The question is which biaxial strain in the (001) plane brings the minimum optical phonon frequency of Si3Sn (P-4m2) to 102.9 cm⁻¹, within 0.6 cm⁻¹. Calculations with PBE in GPAW 26.7.0 answer it. The set of possible settings is limited to -3, -1.5, 0, +1.5 and +3 %.

The first run, at 0 %, gives 97.9 cm⁻¹.

The value is too low, and one run gives no direction. So the next run is at +1.5 %. It gives 100.5 cm⁻¹.

Fitting a straight line to the last two points puts the target at about +2.9 %. The run at +3 %, the nearest option, gives 102.5 cm⁻¹.

This is within the tolerance. The search ends.